# Finding the biaxial strain in the (001) plane that gives BaCaNb2O6 (P4/mmm) the wanted mean nearest-neighbour distance

We looked for the biaxial strain in the (001) plane at which the mean nearest-neighbour distance of BaCaNb2O6 (P4/mmm) comes to 2.17 Å, give or take 0.01 Å. All runs were done with revPBE in SIESTA. Keep in mind that results exist only at -4.5, -3, -1.5 and 0 %.

A first calculation at 0 % comes out at 2.20 Å. The value so far is too high. Since stretching a crystal usually moves its atoms apart, the next setting to try is -3 %, which gives 2.17 Å. That counts as a match for the target, and the search ends here after two runs.